Finding the biaxial strain in the (10-10) plane that gives YB2 (P6/mmm) a chosen Fermi velocity

At which biaxial strain in the (10-10) plane does the Fermi velocity of YB2 (P6/mmm) reach 6.516 ×10⁵ m/s, within 0.003 ×10⁵ m/s? We answer this with calculations using r2SCAN in the unnamed plane-wave code. The available settings are -1.5, -0.75, 0, +0.75 and +1.5 %. Values between them cannot be run.

The first setting tried is 0 %, which gives 6.496 ×10⁵ m/s.

The value is below the target. With only one run we cannot tell which way to move, so we try -0.75 %. The result is 6.516 ×10⁵ m/s. This result is within the tolerance, and the search ends after two runs.